At which biaxial strain in the (001) plane does the strain normal to the plane of Ga3Sb2As (I-4m2) come to -2.83 %, within 0.30 %? Calculations with PET-OMat-S+D3(BJ) in UPET answer this. Runs are available only at the following settings: -3, -1.5, +1.5 and +3 %.

A first run at -1.5 % yields 1.46 %. Going to +3 % is the natural next step, because the value is too high and a crystal that is stretched in a plane usually gets thinner across it. The run at +3 % gives -2.98 %. The result lies within the tolerance, and the search is finished.